### Which of the crystals that contain sulfur has the required Young's modulus?

Here we search 10 crystals that contain sulfur for a Young's modulus of 110.18 GPa, allowing 2.00 GPa either way. Every calculation is a SevenNet-l3i5 run in SevenNet 0.13.0, made for one candidate before moving on.

The following table lists the volume per atom of the candidates, as found in earlier calculations.

```
candidate	volume per atom (Å³)
Ba4SO3 (Cmce)	24.8
CsLuSeS (P2_1/m)	30.0
Cu2S (Cmcm)	16.6
Sn2SeS (P4/mmm)	26.3
Zn3PbS4 (Pm-3m)	19.6
Al2CuS2O2 (Imma)	12.9
Cd3SnS4 (Cmmm)	21.8
Mn2SeSO8 (Amm2)	13.3
Fe2TeS3 (Pm)	15.5
HfSnS4 (Pc)	20.9
```

In earlier results for crystals that contain sulfur, those with a larger volume per atom have mostly had a lower Young's modulus, so we choose candidates with this in mind. We begin with CsLuSeS, and its Young's modulus is found to be 55.46 GPa. To bring the value up, we move to Zn3PbS4, whose volume per atom of 19.6 Å³ is smaller. Its result is 81.54 GPa. The target has not been reached, and so the next choice is Mn2SeSO8, with a smaller volume per atom (13.3 Å³). This gives 71.08 GPa. This result for Mn2SeSO8 runs against the rule of thumb, showing that other things besides the volume per atom matter. The search continues. Since the value is too low, we choose Al2CuS2O2, with a smaller volume per atom of 12.9 Å³, and obtain 110.60 GPa. This is the crystal we were looking for, so the search ends here.